**Selecting one of the crystals that contain palladium by its quasiparticle mass enhancement**

Which of 11 crystals that contain palladium reaches a quasiparticle mass enhancement of 2.25, within 0.10? To answer this, I computed the quasiparticle mass enhancement of one candidate at a time with PBEsol+DMFT in w2dynamics. All calculations start from structures that I relaxed previously with PBEsol. DMFT describes the paramagnet at 600 K.

The following table gives the previously calculated maximum lasting d-shell moment for each candidate.

```
candidate,structure,max. lasting moment of a d shell (μB)
CoPd,Pmma,1.66
PdSnBr6,R-3,0.32
Co3Pd2,P-3m1,1.23
HgPdS2,P3m1,0.06
HfAlPd2,Heusler,0.02
Co6CuPd,Pmm2,0.90
PdCN2,P6_3/mmc,0.17
AuPd2Sn,P3m1,0.02
HfAlPd2,I4/mmm,0.02
HfAlPd2,P4/mmm,0.02
Co5Pd3,Amm2,1.40
```

I chose candidates using a trend seen in earlier results for crystals that contain palladium: those with a larger maximum lasting d-shell moment mostly also have a larger quasiparticle mass enhancement.

The search opened with Co3Pd2, which yielded 2.45.

The value exceeds the target. I therefore chose a candidate with a smaller maximum lasting d-shell moment, namely Co6CuPd (0.90 μB), and obtained 2.30.

With this result inside the tolerance, I identified this crystal as the one sought.